Here there are 12 crystals of space group Pm, and the goal is the one whose volume per atom comes to 25.18 Å³, within 0.50 Å³. Each candidate is calculated separately with PET-MAD-S 1.6, using UPET 0.3.1. Each candidate's mean atomic mass is already available, as listed here:

| candidate | mean atomic mass (u) |
|---|---|
| WMoSi3Ge | 72.78 |
| HfSi3Ge2N8 | 37.15 |
| Zn8Cd2TeSeS8 | 60.55 |
| Ga2Tl2SeS3 | 90.42 |
| Hf2WMoO10 | 56.91 |
| Si3Pb3N8 | 58.42 |
| Mg4TeS3 | 40.12 |
| Si8GeC3 | 27.78 |
| AlAgSe2 | 73.20 |
| Sc2GaN3 | 33.61 |
| Zn2Cd2TeSeS2 | 78.28 |
| Sc2GaBN4 | 28.31 |

We lean on earlier results for crystals of space group Pm here, which show that those with a higher mean atomic mass mostly also have a larger volume per atom. First up is Sc2GaN3, which gives 13.40 Å³. We're below the target, so we pick Zn2Cd2TeSeS2, whose mean atomic mass of 78.28 u is higher. That gives 25.35 Å³. So the search stops here, since this crystal is the one we were after, found after two runs.